Sought: the biaxial strain in its plane that gives Li4I2O (single layer) an electron affinity of 1.575 eV ± 0.006 eV. Method: PBEsol. Program: VASP. Calculations are available only at 0, +0.75, +1.5 and +2.25 %.

Run 1: 0 %, result 1.563 eV. The value from the first run, taken at the outermost setting, was too low. This left one side of the range open, and +1.5 % was tried next, with the result 1.627 eV. The target is bracketed by the runs at 0 % and +1.5 %. A run at +0.75 %, in between, yields 1.593 eV. Neither 0 % nor +0.75 % gives a result within the tolerance, although the target 1.575 eV lies between their results and no setting lies between them. The better of the two is 0 %, at 1.563 eV. The linear estimate for the target is about +0.30 %.

The following table lists all runs, ordered by time of execution.

| strain (%) | electron affinity (eV) |
|---|---|
| 0 | 1.563 |
| 1.5 | 1.627 |
| 0.75 | 1.593 |